Here we look for a crystal among 15 crystals that contain nitrogen with a minimum direct gap of 0.977 eV, within 0.200 eV, calculating the minimum direct gap with PBE+D4 in CP2K candidate by candidate. Before these calculations, all structures had been relaxed with PBE. The mean atomic mass of each candidate is already known and listed below.

| candidate | mean atomic mass (u) |
|---|---|
| AlN (rock salt) | 20.49 |
| Si3N4 (P31c) | 20.04 |
| Mg2Zn2Si4P3N5 (P1) | 28.42 |
| Al2Ga5InN8 (Cm) | 39.34 |
| Ga3AlN4 (R-3m) | 36.52 |
| AlIn2N3 (Cmc2_1) | 49.77 |
| Al3InN4 (P-43m) | 31.47 |
| Si3N4 (Fd-3m) | 20.04 |
| GaBPN (R3m) | 31.38 |
| BaLi4N2 (I4_1/amd) | 27.59 |
| GaAlN2 (P3m1) | 31.18 |
| Al3GaIn2N6 (Cm) | 38.70 |
| Al2GaN3 (Cm) | 27.62 |
| Si3N4 (I-43d) | 20.04 |
| AlN (wurtzite) | 20.49 |

For crystals that contain nitrogen, earlier results point to a simple pattern: the mean atomic mass and the minimum direct gap tend to move in opposite directions. A higher mean atomic mass mostly means a smaller minimum direct gap, and the choice follows from that.

1. The first candidate is GaAlN2, and its minimum direct gap comes out as 2.352 eV.
2. That is above the target. Next comes Al3GaIn2N6, with a higher mean atomic mass of 38.70 u, and it gives 1.571 eV.
3. That is too high, so the next candidate has a higher mean atomic mass: Al2Ga5InN8, with 39.34 u. It gives 1.623 eV.
4. This does not follow the rule of thumb: Al2Ga5InN8 moves away from the target. Other factors besides the mean atomic mass play a part, so more candidates are tried. To bring the value down, a crystal with a higher mean atomic mass is needed. AlIn2N3, with a mean atomic mass of 49.77 u, gives 0.925 eV.

This crystal is within the tolerance, and the search is complete.